Let's find which biaxial strain in the (001) plane brings the density of KTaO3 (cubic perovskite) to 6.97 g/cm³, within 0.02 g/cm³. The calculations use PBE in SIESTA. Runs exist for -3.6, -2.4, -1.2 and 0 %. Those are the only settings we can pick from.

So first we try −2.4 %. That gives 7.12 g/cm³.

The current value is too high. It is known that stretching a crystal usually lowers its density. Following that, the next setting is −1.2 %, with a result of 6.98 g/cm³.

That is within the tolerance, so the search ends here, after two runs.